Searching crystals that contain strontium for a wanted band gap

Which of 12 crystals that contain strontium has a band gap of 3.2 eV, within 0.2 eV? I calculated the band gap for one candidate at a time, using HSE06 in the unnamed code.

Earlier calculations already give the mean nearest-neighbour distance of every candidate. They are listed below.

| candidate | structure | mean nearest-neighbour distance (Å) |
|---|---|---|
| SrCaLiPt | Cm | 2.82 |
| SrYFe2O5 | P4/mmm | 2.10 |
| SrBi2O6 | P-31m | 2.15 |
| SrCa3Nb2O9 | P-3m1 | 2.08 |
| SrGeO3 | cubic perovskite | 2.06 |
| BaSrGe2O6 | Fm-3m | 2.09 |
| SrTa2O6 | P-31m | 2.05 |
| SrNiGe3 | I4mm | 2.54 |
| SrIrAs | P6_3/mmc | 2.71 |
| KSrHf2O6 | P4/mmm | 2.23 |
| KSrTi2O6 | P4/mmm | 2.11 |
| SrTiNiAs2 | I-4m2 | 2.63 |

Earlier results for crystals that contain strontium point to a rule that holds for most of them: a larger mean nearest-neighbour distance goes with a smaller band gap. The candidates were picked on that basis.

The search begins with SrIrAs, whose band gap is 0.0 eV. Too low. I moved to a smaller mean nearest-neighbour distance with KSrHf2O6 (2.23 Å), which gives 0.0 eV. The result is below the target, so I took SrGeO3, with a smaller mean nearest-neighbour distance of 2.06 Å. It gives 2.1 eV. The linear estimate from the last two results is a mean nearest-neighbour distance of about 1.97 Å. The closest remaining candidate is SrTa2O6, at 2.05 Å, giving 6.1 eV. The search is done and did not find the crystal. Judging from the rule and the four runs made, it should have a mean nearest-neighbour distance between 2.05 Å and 2.06 Å, and none of the candidates not yet tried lies between those values. Of what was computed, SrGeO3 came closest at 2.1 eV.